## Locating the strain along [100] under uniaxial stress that yields a desired volume per atom for Ti2CN (P4/mmm)

At which strain along [100] under uniaxial stress does the volume per atom of Ti2CN (P4/mmm) reach 9.927 Å³, within 0.009 Å³? We answer this with PBE calculations in CP2K. The accessible settings are restricted to -1.6, -0.8, 0, +0.8 and +1.6 %.

The search begins at +1.6 %, with a result of 9.972 Å³.

+0.8 % is chosen next because the value is too high and stretching a crystal usually gives it more volume. This run gives 9.925 Å³. This value falls inside the tolerance, which concludes the search.